Adjustment of pressure to reach a target change in volume per atom in HgS (rock salt)

The search concerns HgS (rock salt) and asks which pressure brings its change in volume per atom to -3.18 %, within 0.30 %. The answer is obtained from PET-OMat-S calculations in UPET. Calculations are available only at 2, 4, 6 and 8 GPa.

The first run, at 8 GPa, gives -9.34 %. A value that is too low at the very edge of the range leaves only one direction open. Accordingly, 4 GPa is tried next, with a result of -5.32 %. The last two results, joined by a straight line, point to about 1.9 GPa. The nearest available setting is used, at 2 GPa, and gives -3.02 %. The value is thus close enough to the target of -3.18 %, and the search concludes.